Which of these 9 crystals of space group Cm has a minimum direct gap of 1.233 eV, within 0.090 eV? The minimum direct gap is calculated with WC in SIESTA, one candidate at a time. For the structures, we relied on a prior relaxation with r2SCAN.

The mean atomic mass is already known for every candidate and is listed below.

```
candidate      mean atomic mass (u)
AlGaIn2As4                       78
Y2AlGa3N6                        42
AlGa2P3                          43
SiGe                             50
Mg2Cd6Se5S3                      76
AlGa2InAs4                       73
Sc2Ge2Te4Se                      92
Ga3AlN4                          37
HfAl4Si2GeO14                    29
```

For crystals of space group Cm, earlier results point to a rule: a higher mean atomic mass usually means a smaller minimum direct gap. That guides the choice of candidates.

A first calculation for AlGa2InAs4 gives a minimum direct gap of 0.209 eV. That is too low, so next comes a crystal with a lower mean atomic mass: SiGe, at 50 u. It gives 0.703 eV. Too low. We move to a lower mean atomic mass and try Y2AlGa3N6 (42 u), which gives 1.752 eV. The last two results, joined by a straight line, point to a mean atomic mass near 46 u. Of the remaining crystals, AlGa2P3 fits best (43 u). Its result is 1.484 eV. No match this time. For the target (1.233 eV), the results and the selection rule point to a mean atomic mass somewhere between 43 u and 50 u, and none of the candidates left to try lies there. Closest so far: AlGa2P3, with 1.484 eV.